Task: among 14 crystals of space group C2, find one with a maximum zone-centre phonon frequency without LO shift of 928.1 cm⁻¹, within 50.0 cm⁻¹. Method: PET-MAD-S 1.6+D3(BJ). Program: UPET. One candidate per run. Known mean atomic mass of the candidates:

| candidate | mean atomic mass (u) |
|---|---|
| In2Ag2Te3Se | 113.4 |
| Pt2SnSe4S2 | 98.8 |
| V2AuSbO7 | 48.4 |
| Li2Al2TeSe3 | 54.0 |
| Sc2In2As3F3 | 60.1 |
| Si3Ge3N8 | 29.6 |
| Ga3In2P5 | 59.4 |
| Sc2In2N3F3 | 41.9 |
| GaB5Sb3N3 | 44.3 |
| Sc2In2Sb3F3 | 74.2 |
| In2Cu2SeS3 | 66.5 |
| InB5Sb3N3 | 48.0 |
| Ga2Cu2SeS3 | 55.2 |
| BiSbBr6 | 101.3 |

The choice uses a trend seen before in crystals of space group C2. Crystals of this kind with a higher mean atomic mass mostly have a lower maximum zone-centre phonon frequency without LO shift. Pt2SnSe4S2 is calculated first. The maximum zone-centre phonon frequency without LO shift is 307.6 cm⁻¹. The result is too low. Next is a crystal with a lower mean atomic mass: Sc2In2As3F3, with 60.1 u. It gives 415.1 cm⁻¹. The last result is too low, so the search moves to a lower mean atomic mass. Si3Ge3N8 (29.6 u) gives 938.7 cm⁻¹. The result is within the tolerance. This crystal is the answer. The search took three runs.